Identification of a crystal with a specified volume per atom among crystals that contain cadmium

Among 10 crystals that contain cadmium, one with a volume per atom of 22.9 Å³, within 0.5 Å³, is sought. The volume per atom is calculated for one candidate at a time at the PBEsol level with VASP 6.6.1.

Known values of the mean atomic mass are given for all candidates in the following table.

| candidate | structure | mean atomic mass (u) |
|---|---|---|
| ZnCd3Se4 | P2_1 | 90 |
| Zn2Cd3Se5 | R3m | 86 |
| CdSiCO | P3m1 | 42 |
| Mg2ZnCd2CuO6 | Cm | 42 |
| ZnCd2HgSe4 | Cm | 101 |
| Li2InCd | Heusler | 60 |
| LaCdCuAu | F-43m | 128 |
| Cd3P2 | Pn-3m | 80 |
| MgGa4CdO8 | R3m | 39 |
| Al2CdSe4 | spinel | 69 |

For crystals that contain cadmium, it is known from earlier results that the volume per atom is mostly larger where the mean atomic mass is higher. This relation is applied when candidates are chosen.

MgGa4CdO8 is calculated first and gives 10.9 Å³. As the result is too low, ZnCd2HgSe4 is calculated next, its mean atomic mass of 101 u being higher. It yields 26.9 Å³. A straight line through the last two results places the target at a mean atomic mass of about 86 u. Of the remaining candidates, Zn2Cd3Se5 (86 u) lies closest and gives 25.8 Å³. The value exceeds the target, so a candidate with a lower mean atomic mass is chosen. For Al2CdSe4 (69 u), 22.6 Å³ is obtained. This result is within the tolerance, so this crystal was identified as the one sought.